At what biaxial strain in the (0001) plane does the density of MoS2 (P6_3/mmc) come to 4.774 g/cm³, within 0.008 g/cm³? This is answered by calculations with r2SCAN+D3(BJ)-ATM, carried out in the unnamed code. The data set contains runs for 0, +0.75, +1.5 and +2.25 %, and for no other settings.

The first run, at 0 %, gives 4.882 g/cm³.

The value so far is too high. Since stretching a crystal usually lowers its density, the next run uses +0.75 %, which gives 4.824 g/cm³.

Following a straight line through the two most recent runs, the target would be met at roughly +1.40 %. At +1.5 %, the nearest setting, the result is 4.768 g/cm³.

This meets the target of 4.774 g/cm³ within the tolerance. The search took three runs in total.

Below, the runs described in this section are gathered in one table, kept in the order in which they were made.

```
strain (%)  density (g/cm³)
0                     4.882
0.75                  4.824
1.5                   4.768
```